**Picking one of the sheets that contain aluminium by its band gap**

The question here is which of 10 sheets that contain aluminium has a band gap of 2.1 eV, within 0.1 eV, where the band gap is calculated with PBE in VASP one candidate at a time. We start from the mean nearest-neighbour distance of each candidate, which earlier calculations provide, as shown in the following table.

| candidate | mean nearest-neighbour distance (Å) |
|---|---|
| Al3In3Se4S2 | 2.4610 |
| AlIn5Se6 | 2.6014 |
| AlInCdS4 | 2.3949 |
| AlGaIn4Te6 | 2.7162 |
| Al2TeSe | 2.5709 |
| Al5GaSe3S3 | 2.3724 |
| AlN | 1.8049 |
| ScAlTe2S | 2.6884 |
| ScAl3In2Te6S3 | 2.7078 |
| AlAs | 2.3631 |

To pick candidates, we rely on what earlier results for sheets that contain aluminium show: those with a larger mean nearest-neighbour distance mostly have a smaller band gap.

1. A first calculation for Al2TeSe gives a band gap of 1.7 eV.
2. Below target. A candidate with a smaller mean nearest-neighbour distance is taken: Al3In3Se4S2, mean nearest-neighbour distance = 2.4610 Å, giving 2.1 eV.

With this result the search is complete, as this crystal is the one we set out to find.